Adjusting the biaxial strain in the (0001) plane to reach a required band gap of MgCdSn2O6 (R3)

The question is at which biaxial strain in the (0001) plane the band gap of MgCdSn2O6 (R3) reaches 1.612 eV, within 0.010 eV. This is answered by calculations with PBEsol in GPAW. It should be kept in mind that calculations are possible at -1, -0.5, 0, +0.5 and +1 % and at no other settings.

At 0 %, a value of 1.714 eV is obtained. Too high a value is obtained. To find the direction, a further run was made at +0.5 %, with a result of 1.662 eV. From a straight line through the two most recent results, the target should be met near +0.98 %. The run was made at +1 %, the nearest possible setting, giving 1.605 eV. That lies within the tolerance, and no further runs were needed.